For Ag2PdSn (Pm), we want the strain along [001] under uniaxial stress that gives a mean nearest-neighbour distance of 2.7780 Å within 0.0030 Å. Calculations with PBEsol in VASP 6.6.1 settle this. Runs are possible only at the following settings: -3, -2, -1 and 0 %.

The search begins with a run at 0 %, which gives 2.8344 Å. The current result is too high. We know that stretching a crystal usually moves its atoms apart, so we move to -2 %, and the value there is 2.8050 Å. From the last two runs, a linear estimate places the target at about -3.8 %. At -3 %, the nearest available setting, we obtain 2.7800 Å. The result lies within the tolerance, and the search is done after three runs.